## Finding the biaxial strain in the (10-10) plane that gives ZrSiC2 (P6_3mc) the wanted density

The goal is a density of 4.506 g/cm³ for ZrSiC2 (P6_3mc), within 0.008 g/cm³. We change the biaxial strain in the (10-10) plane and calculate the density with PBEsol, using VASP. Pick the setting from this list: -3, -2, -1 and 0 %. Other values cannot be run.

The first run is at -2 %. It gives 4.614 g/cm³.
The current value is too high. Because stretching a crystal usually lowers its density, the next setting is 0 %. This run gives 4.507 g/cm³.
This lies within the tolerance. The search took two runs.